### Matching a required elastic constant C33 within a set of crystals of space group P-4m2 that contain phosphorus

Which of 8 crystals of space group P-4m2 that contain phosphorus has an elastic constant C33 of 107 GPa, within 1 GPa? The elastic constant C33 is calculated with PET-OMat-S+D3(BJ) in UPET, one candidate at a time.

Earlier calculations already give the formation energy of every candidate. Listed below.

```json
[
  {"candidate": "Ga4Sb2AsP", "formation energy (eV/atom)": -0.168},
  {"candidate": "GaIn5P6", "formation energy (eV/atom)": -0.211},
  {"candidate": "AlInP2", "formation energy (eV/atom)": -0.368},
  {"candidate": "Al4AsP3", "formation energy (eV/atom)": -0.532},
  {"candidate": "Al3CuP2Se2", "formation energy (eV/atom)": -0.570},
  {"candidate": "ZrTiCo2P2", "formation energy (eV/atom)": -1.051},
  {"candidate": "Ga3InP4", "formation energy (eV/atom)": -0.334},
  {"candidate": "AlGaIn2P4", "formation energy (eV/atom)": -0.325}
]
```

Past results for crystals of space group P-4m2 that contain phosphorus: where the formation energy is higher, the elastic constant C33 is mostly lower. Choosing candidates on that basis.

Run 1: Ga4Sb2AsP, with an elastic constant C33 of 91 GPa. The value is too low, so the next pick has a lower formation energy. AlGaIn2P4, with -0.325 eV/atom, gives 107 GPa. Search finished with AlGaIn2P4, at 107 GPa, after two runs.